## Which pressure yields the wanted lattice parameter a in CuAg2Sn (P3m1)

Which pressure gives CuAg2Sn (P3m1) a lattice parameter a of 3.09 Å? A deviation of up to 0.01 Å is accepted. The lattice parameter a is calculated with PBE in VASP 6.6.1. Runs are possible only at 0, 2.5, 5 and 10 GPa.

The first run, at 2.5 GPa, gives 3.06 Å.

The value so far is too low. Since pressure usually shortens the lattice parameters, the next setting is 0 GPa. It gives 3.09 Å.

The target is 3.09 Å, and this result lies within the tolerance. We stop here.